We look for the thickness of a film with (100) faces that gives TiSi (Pnma) a mean nearest-neighbour distance of 2.4478 Å, within 0.0010 Å. Each run is a PBE calculation in Quantum ESPRESSO. Runs were possible at a fixed set of settings only. These were 6.5, 9.8, 13.1 and 16.3 Å.

The search begins at 16.3 Å, with a result of 2.4717 Å. A value that is too high at an end of the range leaves just one direction to go. So the search moves to 9.8 Å. This run gives 2.4620 Å. Right direction, too small a step. At 6.5 Å, further on, the result is 2.4474 Å. That meets the target of 2.4478 Å, so the search is over.